For PdPt3Si3Ge (Pm), the biaxial strain in the (010) plane giving a volume per atom of 14.905 Å³, within 0.030 Å³, was sought. The runs used PBEsol in SIESTA. Runs were available for -3, -1.5, 0, +1.5 and +3 %, and only for these.

The search began at 0 %, which gave 15.253 Å³.

It is known that stretching a crystal usually gives it more volume. With the value too high, -1.5 % was chosen next and gave 15.085 Å³.

A linear estimate from the last two runs put the target at about -3.1 %. The run was made at -3 %, the closest setting available, and gave 14.923 Å³.

This result, 14.923 Å³ at -3 %, met the target, and the search stopped after three runs.